# Tuning the volume per atom of Si11Ge3 (Imm2) by pressure

Calculations with Tersoff, run in LAMMPS, were set up to find the pressure at which the volume per atom of Si11Ge3 (Imm2) reached 19.9 Å³, give or take 0.1 Å³. Only a fixed set of settings was available for the simulations: 0, 1.5, 3 and 6 GPa.

The search began at 1.5 GPa, which gave 20.2 Å³.
The value so far was too high. Since pressure lowers the volume per atom, the next run used 3 GPa, which gave 19.9 Å³.
With that, the target of 19.9 Å³ was met, and the search stopped.